### Which of the crystals of two elements reaches the wanted mean nearest-neighbour distance

Out of 10 crystals of two elements, one with a mean nearest-neighbour distance of 1.964 Å is sought, within 0.030 Å. Each candidate is calculated in turn with SOGGA11 in VASP 6.6.1.

For each candidate, the mean atomic mass is already available:

```
candidate,structure,mean atomic mass (u)
Si2Ge,I4_1/amd,42.9
Ti2N,I4_1/amd,36.6
NbAs,I4_1md,83.9
BP,wurtzite,20.9
Pd2B,I4/mcm,74.5
GeS2,rutile,45.6
GaN,wurtzite,41.9
FePb,P6/mmm,131.5
AlAg2,I4/mmm,80.9
TaN,rock salt,97.5
```

The search relies on a trend seen in earlier results for crystals of two elements. Those with a higher mean atomic mass mostly have a larger mean nearest-neighbour distance.

The first calculation, for GeS2, gives 2.336 Å.

Too high. The search moves to a lower mean atomic mass and takes BP (20.9 u). Its result is 1.948 Å.

BP gives 1.948 Å, which meets the target. The search needed two runs.